Target mean nearest-neighbour distance for Ga2TeSe (P3m1): search over the number of layers

This section finds the number of layers that gives Ga2TeSe (P3m1) a mean nearest-neighbour distance of 2.516 Å. The tolerance is 0.001 Å. MACE-MPA-0+D3(BJ) calculations in MACE 0.3.16 are used. Calculations can be done at 1, 2, 3 and 4 layers only.

A first calculation at 2 layers yields 2.510 Å. This lies below the target. A second setting, 4 layers, is tried to find the direction. The result is 2.505 Å. The step increased the distance to the target. A run at 1 layer, in the other direction, gives 2.516 Å. That is close enough to 2.516 Å. No further runs are needed.